Goal: among 13 crystals of two elements, find one with a minimum direct gap of 3.26 eV (tolerance 0.10 eV). Each candidate is calculated separately in GPAW 26.7.0 at the LDA level. Before these calculations, all structures had been relaxed using r2SCAN+D3(BJ).

For each candidate the table gives the mean atomic mass, which is known beforehand.

```json
[
  {"candidate": "AsI3 (R-3)", "mean atomic mass (u)": 113.9},
  {"candidate": "OsO4 (C2/c)", "mean atomic mass (u)": 50.8},
  {"candidate": "YCl3 (C2/m)", "mean atomic mass (u)": 48.8},
  {"candidate": "SiCl3 (C2/m)", "mean atomic mass (u)": 33.6},
  {"candidate": "SbI3 (R-3)", "mean atomic mass (u)": 125.6},
  {"candidate": "SO2 (Aea2)", "mean atomic mass (u)": 21.4},
  {"candidate": "CuI (P3m1)", "mean atomic mass (u)": 95.2},
  {"candidate": "P2S3 (P2_1/c)", "mean atomic mass (u)": 31.6},
  {"candidate": "SnSe2 (Ibam)", "mean atomic mass (u)": 92.2},
  {"candidate": "MoS2 (R3m)", "mean atomic mass (u)": 53.4},
  {"candidate": "P2O3 (Fd-3m)", "mean atomic mass (u)": 22.0},
  {"candidate": "MoSe2 (P6_3/mmc)", "mean atomic mass (u)": 84.6},
  {"candidate": "BeS (NiAs type)", "mean atomic mass (u)": 20.5}
]
```

Earlier results for crystals of two elements show that those with a higher mean atomic mass mostly have a smaller minimum direct gap. This guides the choice.

The first calculation, for SiCl3, gives 4.77 eV. To bring the value down, MoSe2 is chosen (mean atomic mass 84.6 u, higher). Result: 1.38 eV. Linear estimate: target at a mean atomic mass near 56.3 u. Of the remaining candidates, MoS2 at 53.4 u comes closest. Result: 1.68 eV. To bring the value up, YCl3 is chosen (mean atomic mass 48.8 u, lower). Result: 4.33 eV. The result is above target. Next comes OsO4, whose mean atomic mass is higher at 50.8 u, and it gives 3.24 eV. Close enough to 3.26 eV, so this crystal is the answer. Stopped after five runs.